Finding the biaxial strain in the (0001) plane that gives GaBAsP (R3m) the wanted mean nearest-neighbour distance

Goal: find the biaxial strain in the (0001) plane at which GaBAsP (R3m) has a mean nearest-neighbour distance of 2.099 Å, give or take 0.001 Å. Method: PBEsol in Quantum ESPRESSO. The settings we could run are -1.2, 0, +1.2 and +2.4 %. Nothing in between was computed.

First run at 0 %: 2.090 Å.

The value so far is too low. Since stretching a crystal usually moves its atoms apart, the next run goes to +1.2 %, which gives 2.099 Å. This one is inside the tolerance, and the search ends with two runs.